The biaxial strain in the (001) plane is sought at which the Poisson's ratio of ZnSe (zinc blende) comes to 0.3043, within 0.0010. The Poisson's ratio is calculated with PBEsol in Quantum ESPRESSO. The admissible settings are -2, -1, 0, +1 and +2 %, and no others.

The first run is at 0 % and gives 0.3098.

The value is too high. One run does not give the direction, so a second run follows at +1 %: 0.3036.

That meets the target of 0.3043 within the tolerance, so no further run is needed.

Interpolating between the runs gives about +0.89 % for exactly 0.3043.